### Matching a set value of c-axis lattice thermal conductivity at 300 K in a screen of crystals of space group R-3c

Among 10 crystals of space group R-3c, one with a c-axis lattice thermal conductivity at 300 K of 4.09 W/(m K), within 0.70 W/(m K), was sought. The c-axis lattice thermal conductivity at 300 K was calculated for one candidate at a time with VASP at the PBEsol level. For each candidate, the Debye temperature was determined in earlier calculations. These values are listed in the following table.

```
candidate  elastic Debye temperature (K)
AlF3                              644.62
LuBO3                             460.04
InBO3                             550.48
ScBO3                             746.19
ScBS3                             439.40
ScBSe3                            300.80
Al2S3                             564.07
TeO3                              576.61
ZnCO3                             557.45
MgSiO3                            652.71
```

Among crystals of space group R-3c, a higher Debye temperature has mostly been found together with a higher c-axis lattice thermal conductivity at 300 K in earlier results. The choice of the next candidate is guided by this. ScBO3 was calculated first, yielding a c-axis lattice thermal conductivity at 300 K of 14.07 W/(m K). Since the last result was too high, a candidate with a lower Debye temperature was taken. For MgSiO3 (652.71 K), 3.70 W/(m K) was obtained. This crystal meets the tolerance and is recorded as the result of the search, which required two runs.